### Looking for the right band gap among crystals that contain magnesium

Using r2SCAN+D4 in VASP, we look for a crystal with a band gap of 1.3 eV, within 0.1 eV, among 11 crystals that contain magnesium. The candidates are calculated one by one. For the geometry, we used structures that had already been relaxed with r2SCAN.

The table below lists the mean atomic mass of each candidate, which is already known.

```
candidate           mean atomic mass (u)
BaMgC2O6 (R-3m)                    28.17
Mg3Zn4CdO8 (Pm)                    35.93
MgZnS2 (R3m)                       38.45
Mg3Ag2P2S (P4/mmm)                 47.83
Mg3Zn2CdTe6 (P3m1)                 90.14
Mg2ZnCd2O5 (Cm)                    41.88
MgCd7Se2S6 (P3m1)                  72.59
Mg2ZnCdO4 (Pm)                     36.30
NaMgSb (P4/nmm)                    56.35
MgAu2SiSe3S (Cm)                   89.41
MgZn7Se2S6 (P3m1)                  52.02
```

We pick candidates with one trend in mind. In earlier results for crystals that contain magnesium, a higher mean atomic mass mostly came with a smaller band gap.

Our first run is for MgZnS2, which gives 3.0 eV.

Too high. Next is NaMgSb, whose mean atomic mass is higher, at 56.35 u. Its result is 1.5 eV.

The value is too high, so we choose MgAu2SiSe3S, which has a higher mean atomic mass of 89.41 u. The calculation gives 0.7 eV.

Too low. Next is MgCd7Se2S6, whose mean atomic mass is lower, at 72.59 u. Its result is 1.3 eV.

That meets the target of 1.3 eV within the tolerance, so this is the crystal we wanted.